## Which of the crystals of space group C2/m reaches a chosen volume per atom

Which of 11 crystals of space group C2/m has a volume per atom of 11.9 Å³, within 0.3 Å³? We calculate the volume per atom with PBE in VASP, one candidate at a time.

The following table lists the mean atomic mass of each candidate, which is known beforehand.

\begin{tabular}{lr}
\hline
candidate & mean atomic mass (u) \\
\hline
Ba4TaGaO8 & 66.28 \\
ZrTi2MoGe4 & 71.68 \\
MoAs2 & 81.93 \\
TiO & 31.93 \\
NaLi2Rh3O6 & 36.80 \\
Sc3AlN4 & 27.23 \\
TiNb3O8 & 37.88 \\
KLaAl8 & 39.39 \\
Na2CoSiO4 & 24.62 \\
HfTi3S2O6 & 40.18 \\
Tb7Cr4B9 & 70.89 \\
\hline
\end{tabular}

Among crystals of space group C2/m, a higher mean atomic mass mostly goes with a larger volume per atom, as earlier results show. The search uses this relation to choose its candidates.

We take Na2CoSiO4 first and obtain a volume per atom of 9.9 Å³. Since the result falls short of the target, the next candidate has a higher mean atomic mass. We take NaLi2Rh3O6 (36.80 u) and find 10.2 Å³. This result is too low, so we turn to a crystal with a higher mean atomic mass: HfTi3S2O6, whose mean atomic mass is 40.18 u. It gives 13.0 Å³. We are above the target and move to TiNb3O8, whose mean atomic mass of 37.88 u is lower. This gives 11.7 Å³. The result meets the target of 11.9 Å³, so this crystal is the one sought.